To find which of 13 crystals of three elements has a transverse speed of sound of 3.714 km/s within 0.080 km/s, we run PET-OMat-S calculations in UPET 0.3.1, one candidate at a time.

From earlier calculations, we have the following values of mean nearest-neighbour distance for the candidates.

| candidate | structure | mean nearest-neighbour distance (Å) |
|---|---|---|
| Cu4AgRh | Cm | 2.58 |
| Zn4NiCu3 | I4/mmm | 2.58 |
| Hf3CN2 | C2/m | 2.27 |
| In4AuPd | P4/mmm | 2.82 |
| ZrTa2N3 | P-3m1 | 2.22 |
| GeSn5N8 | R-3m | 2.10 |
| LaCu3Pt2 | P6/mmm | 2.70 |
| Hf3VB4 | Pm | 2.12 |
| GaIn2Sb3 | P3m1 | 2.78 |
| BiVO4 | P-4m2 | 2.19 |
| AlNi6Au | P4/mmm | 2.52 |
| TaNbW2 | F-43m | 2.81 |
| GaIn3As4 | Amm2 | 2.59 |

Earlier work on crystals of three elements suggests a helpful rule for them: where the mean nearest-neighbour distance is larger, the transverse speed of sound is mostly lower. This guides the choice.

1. The first candidate is LaCu3Pt2, with a transverse speed of sound of 2.011 km/s.
2. That is too low, so we turn to a crystal with a smaller mean nearest-neighbour distance: GeSn5N8, whose mean nearest-neighbour distance is 2.10 Å. It gives 3.753 km/s.

This is the crystal we were looking for, so the search stops here.